A set mean nearest-neighbour distance sought among crystals that contain silicon

Calculations with SevenNet-0 in SevenNet were run on 12 crystals that contain silicon, one at a time, to find one whose mean nearest-neighbour distance reached 1.9243 Å within 0.0300 Å. Before the runs, the mean atomic mass of all candidates was available, as follows.

| candidate | structure | mean atomic mass (u) |
|---|---|---|
| MgSiO3 | R3c | 20.08 |
| SiSn3O8 | Cmmm | 42.68 |
| Hf3SiO8 | Cmmm | 57.63 |
| Hf2CoNi3Si4 | C222 | 70.43 |
| SiGe | Pm | 50.36 |
| Cu2HgSiTe3S | Cm | 96.33 |
| HfTiSiGeO8 | Imm2 | 37.92 |
| Si3GeO8 | P3m1 | 23.74 |
| SiGe5Sn3C9 | P31m | 47.53 |
| La4SiO8 | C2/m | 54.75 |
| TiSi3O8 | C2 | 21.68 |
| SnSiO4 | Pmmm | 35.13 |

The next candidate was chosen using earlier results for crystals that contain silicon, in which a higher mean atomic mass mostly came with a larger mean nearest-neighbour distance.

A first calculation on TiSi3O8 gave a mean nearest-neighbour distance of 1.6417 Å.

Result too low. Moved to a higher mean atomic mass with SiSn3O8 (42.68 u): 1.9272 Å.

The run on SiSn3O8 gave 1.9272 Å, which met the target of 1.9243 Å. Search complete after two runs.